Here we search 9 films that contain osmium for a work function of 5.05 eV within 0.02 eV. We run PBEsol calculations in VASP 6.6.1, one candidate after the other.

From earlier calculations we already know the mean nearest-neighbour distance of every candidate. These values are collected in the following table.

```json
[
  {"candidate": "VBeOs4Si2(110)", "crystal structure": "–", "film": "8 Å, V at the surface", "mean nearest-neighbour distance (Å)": 2.46},
  {"candidate": "Os3Sb4P2(100)", "crystal structure": "–", "film": "9 Å, P at the surface", "mean nearest-neighbour distance (Å)": 2.42},
  {"candidate": "OsSb2(100)", "crystal structure": "Pnnm", "film": "14.9 Å", "mean nearest-neighbour distance (Å)": 2.59},
  {"candidate": "HfOs(110)", "crystal structure": "CsCl type", "film": "11.4 Å", "mean nearest-neighbour distance (Å)": 2.73},
  {"candidate": "ZrOs2(10-10)", "crystal structure": "P6_3/mmc", "film": "4.5 Å", "mean nearest-neighbour distance (Å)": 2.62},
  {"candidate": "OsO2(100)", "crystal structure": "rutile", "film": "11.2 Å", "mean nearest-neighbour distance (Å)": 1.94},
  {"candidate": "BeOs4Si2Ge(110)", "crystal structure": "–", "film": "8 Å, Ge at the surface", "mean nearest-neighbour distance (Å)": 2.45},
  {"candidate": "LuOs2Si2(100)", "crystal structure": "I4/mmm", "film": "6.2 Å", "mean nearest-neighbour distance (Å)": 2.49},
  {"candidate": "OsB2(100)", "crystal structure": "Pmmn", "film": "7.2 Å", "mean nearest-neighbour distance (Å)": 1.90}
]
```

Earlier results for films that contain osmium show that those with a larger mean nearest-neighbour distance mostly have a smaller work function. We use this to guide the choice.

For VBeOs4Si2(110), our first candidate, the calculation gives 4.90 eV.

We fell short, so next comes Os3Sb4P2(100), whose mean nearest-neighbour distance of 2.42 Å is smaller. Its result is 5.02 eV.

To bring the result up, we pick a crystal with a smaller mean nearest-neighbour distance, namely OsO2(100) at 1.94 Å. The calculation gives 5.43 eV.

After three runs, the search ends without a match. The results so far, together with the rule that guided the search, place the wanted crystal at a mean nearest-neighbour distance between 1.94 Å and 2.42 Å, but none of the untried candidates falls in that range. The closest result was that of Os3Sb4P2(100), at 5.02 eV.